## GaS (R-3m): setting strain normal to the plane by biaxial strain in the (0001) plane

At which biaxial strain in the (0001) plane does GaS (R-3m) reach a strain normal to the plane of 1.336 %, within 0.100 %? Runs with r2SCAN+rVV10 in the unnamed code answer this. The grid of settings is fixed at -2.4, -1.2, +1.2 and +2.4 %, so every run has to use one of these.

First run at +1.2 % gives -0.683 %.
As a crystal that is stretched in a plane usually gets thinner across it, a value that is too low calls for a step toward -1.2 %. That run gives 0.672 %.
Straight-line estimate: -2.4 %. Next run at -2.4 %, the nearest available, returns 1.325 %.
Close enough to the target of 1.336 %. Search finished.